The goal is a density of 5.15 g/cm³ for SiGe5 (I-4m2), give or take 0.01 g/cm³. The question is what pressure gets there. We use LDA calculations in CP2K 2026.2 to find out. Runs were possible at a fixed set of settings only. These were 0, 1.5, 3 and 4.5 GPa.

A first calculation at 0 GPa gives 5.06 g/cm³. It is known that pressure raises the density. With the value too low, the search turns to 3 GPa. The result there is 5.24 g/cm³.

A linear estimate puts the target at roughly 1.5 GPa. We try 1.5 GPa, the nearest setting, and get 5.15 g/cm³. The value is within the tolerance. No further runs are needed.